Which of 13 films that contain aluminium has a minimum direct gap of 0.839 eV, within 0.050 eV? We calculate the minimum direct gap for one candidate at a time, using PBEsol in VASP. Earlier calculations provide a useful starting point. The table lists the mean nearest-neighbour distance of every candidate.

| candidate | crystal structure | film | mean nearest-neighbour distance (Å) |
|---|---|---|---|
| AlGa5P6(010) | Cm | 11.5 Å | 2.3350 |
| Al3SbAs2(100) | Imm2 | 10.3 Å | 2.4807 |
| AlGa2P2N(11-20) | P3m1 | 3.6 Å | 2.0694 |
| Al2Ga3Sb4As(100) | Imm2 | 4.3 Å | 2.5577 |
| InAlSb2(11-20) | R3m | 4.5 Å | 2.6744 |
| Al5SbAs4(11-20) | R3m | 4.1 Å | 2.4269 |
| Al4SbAs3(010) | Cm | 8.2 Å | 2.4683 |
| YScAl2N4(11-20) | R-3m | 6.2 Å | 1.9471 |
| Sc2Al3InN6(10-10) | P31m | 9.8 Å | 1.9133 |
| Al2InSb3(100) | Imm2 | 8.9 Å | 2.6880 |
| MgAlInO4(11-20) | R3m | 4.9 Å | 1.9015 |
| Al2Ga2SbP2Cl3(100) | – | 10 Å, Sb at the surface | 2.3724 |
| AlAs(10-10) | wurtzite | 17.4 Å | 2.4368 |

For films that contain aluminium, earlier results suggest a pattern. Where the mean nearest-neighbour distance is larger, the minimum direct gap is mostly smaller. We let this guide the search.

1. The search opens with AlGa2P2N(11-20), whose minimum direct gap turns out to be 2.284 eV.
2. Too high. To bring the value down, we move to a larger mean nearest-neighbour distance. The next candidate is Al2InSb3(100) with 2.6880 Å, and it gives 0.873 eV.

We are now within the tolerance, so this is the crystal the search was meant to find.